**Finding the share of Ti replaced by Hf at which TiB2 (P6/mmm) reaches a target volume per atom**

At which share of Ti replaced by Hf does the volume per atom of TiB2 (P6/mmm) reach 9.8 Å³, within 0.1 Å³? This question is answered by calculations with PBEsol in VASP 6.6.1. Each run must use one of the following settings: 0, 25, 50, 75 and 100 %.

At 0 %, the calculation yields 8.4 Å³.

An extreme setting was tried first. Its result falls short of the target, which leaves settings on one side only. Next: 50 %, with 9.1 Å³.

The result approached the target but did not reach it. The next run, at 100 %, gives 9.7 Å³.

Since this is within the tolerance, the search is complete.

For reference, the following table summarises every run in the sequence in which it was performed.

```
share replaced (%)  volume per atom (Å³)
0                                    8.4
50                                   9.1
100                                  9.7
```